## The biaxial strain in its plane needed for a chosen film height in Al2NCl (single layer)

The question is at which biaxial strain in its plane the film height of Al2NCl (single layer) reaches 5.788 Å, within 0.020 Å. We answer it with PBE calculations in GPAW 26.7.0. The available runs are at 0, +0.75, +1.5 and +3 % only.

We start at +0.75 % and get 5.702 Å.

Too low, and with a single point the direction is unclear. A second run at 0 % gives 5.787 Å.

So 0 % does it, giving 5.787 Å. In total we needed two runs.